### Search among crystals that contain calcium for a crystal with the wanted formation energy

Which of 8 crystals that contain calcium has a formation energy of -0.7126 eV/atom, within 0.1000 eV/atom? We calculate the formation energy for one candidate at a time with SevenNet-0 in SevenNet.

The table below collects the mean nearest-neighbour distance of the candidates from earlier calculations.

| candidate | structure | mean nearest-neighbour distance (Å) |
|---|---|---|
| CaMg3Te8 | R-3 | 2.85 |
| Ca2ZrHfO6 | I4/m | 2.16 |
| Ca2TaTlO6 | P4/mmm | 2.17 |
| BaCaHf2O6 | Fm-3m | 2.25 |
| CaTi2PbSO5 | Amm2 | 2.03 |
| SrCaCo8Sn4 | I422 | 2.55 |
| Ba2CaPb3O9 | P-3m1 | 2.32 |
| CaLi2MgP2O8 | P-3 | 1.72 |

The search draws on earlier results for crystals that contain calcium, which show that a larger mean nearest-neighbour distance mostly comes with a higher formation energy.

For the first candidate, CaLi2MgP2O8, the calculation yields a formation energy of -2.6376 eV/atom. To bring the result up toward the target, we choose a larger mean nearest-neighbour distance: BaCaHf2O6 with 2.25 Å, giving -3.3464 eV/atom. The value for BaCaHf2O6 departs from the target instead of approaching it, so the mean nearest-neighbour distance alone does not guide the search reliably. Further candidates follow. To bring the result up toward the target, we choose a larger mean nearest-neighbour distance: CaMg3Te8 with 2.85 Å, giving -0.6762 eV/atom. This meets the target of -0.7126 eV/atom, and the search stops after three runs.